### Matching a target ionisation energy within single layers

Among 10 single layers, one with an ionisation energy of 5.91 eV is sought. The tolerance is 0.10 eV. Calculations use rSCAN in GPAW and cover one candidate per run. The crystal structures had been relaxed with r2SCAN+D3(BJ) before these calculations.

For each candidate, the band gap was calculated earlier. The table below collects these values.

```
candidate  band gap (eV)
BiClO               3.17
GaTe                1.82
YCl3                5.52
Hf3Se5S             1.06
GaSe                2.56
MoS2                1.74
Bi2Se3              1.20
ZrHfSe4             0.87
SiS2                2.06
AlCl3               6.26
```

Earlier results for single layers show a trend. Those with a larger band gap mostly have a higher ionisation energy. This guides the choice of candidates.

The search starts with BiClO. The calculated ionisation energy is 7.74 eV. Too high. The next pick is ZrHfSe4, whose band gap is smaller, at 0.87 eV. It gives 5.97 eV. The tolerance is met. This crystal is the result of the search.